The biaxial strain in the (0001) plane is sought at which AlGaO3 (R3m) has an effective hole mass of 1.30 mₑ, within 0.03 mₑ, using calculations with PBE+D3(BJ) in CP2K. Calculations are available only at -1, -0.5, 0, +0.5 and +1 %.

Starting at 0 %, the result is 0.74 mₑ. With the value too low and only one run so far, a second run at +1 % is needed. It yields 0.70 mₑ. The last step went the wrong way, so the next run is at -0.5 %, on the other side. It gives 1.20 mₑ. A linear estimate from the last two runs puts the target near -0.80 %. The closest setting available is -1 %, which gives 1.30 mₑ. This lies within the tolerance, and the search ends after four runs.